Which of the crystals of three elements has the wanted band gap

This record follows a search through 8 crystals of three elements for a band gap of 2.93 eV, within 0.07 eV. Each candidate is calculated in turn with HSE06, using the unnamed code. Before these calculations, all structures had been relaxed with PBE. The mean atomic mass of each candidate is already known and is listed below.

```
candidate          mean atomic mass (u)
Ni3SO6 (R3)                       30.41
GaInO3 (P6_3/mmc)                 46.51
HfSn3O8 (Immm)                    55.22
GaIn4P5 (I-4m2)                   68.39
KCrO2 (C2/m)                      30.77
MgMnSe2 (R3m)                     59.30
GaIn4Bi5 (R3m)                   157.39
Sc3In2N5 (C2/m)                   43.45
```

The choice is guided by what earlier results show for crystals of three elements: where the mean atomic mass is higher, the band gap is mostly smaller. The first candidate is KCrO2, whose band gap comes out at 4.65 eV. The value is too high, which points to a higher mean atomic mass. The next choice, MgMnSe2 at 59.30 u, yields 2.20 eV. A linear estimate from the last two results points to a mean atomic mass of about 50.80 u. The closest candidate left is GaInO3, at 46.51 u. It gives 2.94 eV. That matches the target of 2.93 eV, so this crystal is the one sought.